Question: at which biaxial strain in its plane does the band gap of Mo2Te3S (single layer) reach 0.511 eV, within 0.060 eV? Calculations with optB88-vdW in CP2K are used to find out. The available settings are 0, +1.2, +2.4 and +4.8 %, and no others can be run.

First run at +1.2 %: 0.782 eV. Since the value is too high and the trend is unknown, a test run follows at 0 %: 0.911 eV.

A straight line through the last two runs reaches the target at about +3.7 %. The nearest available setting is +4.8 %, which gives 0.318 eV. Straight-line estimate: +3.2 %. The run at +2.4 %, nearest to it, yields 0.626 eV. Result: no setting found. The target, 0.511 eV, lies between what +2.4 % and +4.8 % give. These two are neighbours and both fall outside the tolerance. Of the two, +2.4 % is closer, at 0.626 eV. A linear estimate places the target near +3.3 %.